The question is at which pressure the lattice parameter c of Mg (hcp) reaches 5.1048 Å, within 0.0030 Å. I answer it with PBE calculations in Quantum ESPRESSO 7.5. The protocol allows runs at 0, 0.5, 1 and 1.5 GPa and at no other settings.

The first run, at 0 GPa, gives 5.1681 Å. The last run left the value too high. Given that pressure usually shortens the lattice parameters, the next setting should be 1 GPa. With it I get 5.1257 Å.

The linear estimate from the last two runs is about 1.49 GPa. The closest setting is 1.5 GPa. It gives 5.1063 Å. This is close enough to 5.1048 Å, so no further run is needed.